At which pressure does the mean nearest-neighbour distance of Si2GeSnO8 (Immm) come to 1.812 Å within 0.001 Å? This was determined from a series of PBEsol calculations performed with SIESTA. Runs are available at 0, 3, 6, 9 and 12 GPa and at no other settings.

We began at 0 GPa, which yields 1.834 Å.

The current value is too high. As pressure usually brings the atoms closer together, the appropriate next setting is 3 GPa, and this yields 1.826 Å.

A linear estimate based on the last two points places the target near 8.2 GPa. We therefore ran at 9 GPa, the closest setting available, and obtained 1.812 Å.

This lies within the tolerance, and the search ends here.